### Mn2FeSnC (P4/mmm): matching a target mean nearest-neighbour distance by varying the pressure

The task was to set the pressure so that Mn2FeSnC (P4/mmm) had a mean nearest-neighbour distance of 2.0728 Å, within 0.0010 Å. Calculations with PBE in VASP 6.6.1 answered it. Runs were possible only at 0, 2, 4 and 8 GPa.

A first run at 0 GPa came out at 2.1005 Å. The current value was too high. The next step followed from the fact that pressure usually brings the atoms closer together. We chose 2 GPa. It gave 2.0921 Å. From the last two runs, a straight line gave about 6.6 GPa. We took 8 GPa, the closest available. It gave 2.0730 Å. This lay within the tolerance of the target, so we stopped.

The table shows each run in turn, from the first to the last.

```
pressure (GPa)	mean nearest-neighbour distance (Å)
0	2.1005
2	2.0921
8	2.0730
```